# Selecting from crystals of three elements by maximum zone-centre phonon frequency without LO shift

Our task is to find, among 11 crystals of three elements, a crystal with a maximum zone-centre phonon frequency without LO shift of 174 cm⁻¹, within 7 cm⁻¹. Each candidate is calculated in turn with PET-OMat-S, using UPET.

Each candidate's mean nearest-neighbour distance is already available from earlier calculations, and the table below sets these values out.

```
candidate         mean nearest-neighbour distance (Å)
Sn3SeS2 (Immm)                                   2.93
ZrTaSi2 (Pmc2_1)                                 2.55
Cu2BiS3 (P2_1/c)                                 2.28
NiCu5Sn2 (Pmm2)                                  2.61
LiAuIr (Imma)                                    2.69
Ti2CuRu (P4mm)                                   2.59
CuGeP2 (I-42d)                                   2.29
Hg2TeS (P3m1)                                    2.67
Co2NiRh (P3m1)                                   2.49
SrLiP (P-62m)                                    2.90
MgZn2Se3 (I-4m2)                                 2.51
```

For crystals of three elements, earlier results suggest that the mean nearest-neighbour distance and the maximum zone-centre phonon frequency without LO shift tend to move in opposite directions: a larger mean nearest-neighbour distance mostly comes with a lower maximum zone-centre phonon frequency without LO shift. This helps us choose among the candidates.

The search opens with LiAuIr, whose calculated maximum zone-centre phonon frequency without LO shift is 269 cm⁻¹. Since the result is too high, Sn3SeS2 comes next. Its mean nearest-neighbour distance of 2.93 Å is larger. The calculation gives 178 cm⁻¹. Since this is within the tolerance of the target, this crystal is the one we were looking for.